### Selecting from crystals of 5 elements by maximum zone-centre phonon frequency without LO shift

We search among 12 crystals of 5 elements for one with a maximum zone-centre phonon frequency without LO shift of 386.3 cm⁻¹ within 30.0 cm⁻¹, computing one candidate at a time with MACE-MPA-0 in MACE.

We take the volume per atom of each candidate from earlier calculations and collect it in the table below.

```
candidate       structure  volume per atom (Å³)
Ca2MgAs2H4O10         P-1                  11.0
Ga12BiSb4AsP6          Cm                  25.0
AlGaCu2Se2S2           C2                  20.7
LaY3Si6N8O6            Cm                  12.3
AlInSiGeO7             P1                  11.5
BaNaNbSnO6          F-43m                  13.7
Al3In3Bi2SbAs3         Cm                  30.3
SrZrOsPbO6            I-4                  13.7
RbSrLaMoO6          F-43m                  16.0
HfTiSiGeO8          I-4m2                  10.9
HfGa4Si2GeO14          Cm                  11.8
La3Y3TaNbSe14          P1                  27.0
```

Among crystals of 5 elements, a larger volume per atom has mostly gone together with a lower maximum zone-centre phonon frequency without LO shift in earlier results, and the search makes use of this. We start with Al3In3Bi2SbAs3. The calculation gives 270.4 cm⁻¹. This is too low, so we take a crystal with a smaller volume per atom next: La3Y3TaNbSe14, whose volume per atom is 27.0 Å³. It gives 246.8 cm⁻¹. Against the rule of thumb, La3Y3TaNbSe14 takes us further from the target, so the volume per atom alone does not decide. The search goes on. To raise the result, we pick Ga12BiSb4AsP6, whose volume per atom is smaller at 25.0 Å³. The calculation gives 336.3 cm⁻¹. Since the result is too low, we go to a smaller volume per atom: AlGaCu2Se2S2, at 20.7 Å³, gives 383.2 cm⁻¹. With its value inside the tolerance around the target of 386.3 cm⁻¹, this crystal completes the search after four runs.